PBE calculations in the unnamed code are used to find the biaxial strain in the (001) plane at which the band gap of K2SiF6 (Fm-3m) equals 7.12 eV to within 0.01 eV. Runs are available at 0, +1, +2 and +3 % and at no other settings.

A first calculation at 0 % returns 7.18 eV. With the first run at a limit of the range and its value too high, the remaining choices all lie on one side. The run at +2 % yields 7.04 eV. At +1 %, the available setting closest to the linear estimate of +0.9 % from the last two runs, the result is 7.11 eV. That is within the tolerance, and the search stops here, after three runs in total.